Runs with PBEsol in the unnamed code were carried out on SiO2 (Pbcn) to find the pressure that gives a band gap of 6.02 eV, within 0.03 eV. Calculations can be carried out only at the following settings: -2, -1, 0, 0.3, 0.7, 1.5, 3, 5 and 7.5 GPa.

A first run was made at 0 GPa, giving 5.63 eV. The result is too low. Since one run does not show which way to go, a second run was made at 3 GPa, giving 5.79 eV. Drawing a straight line through the last two results gives about 7.31 GPa for the target. At 7.5 GPa, the nearest setting available, 6.02 eV was found. The value is accepted, since it falls within the tolerance of the target. The search ends after three runs.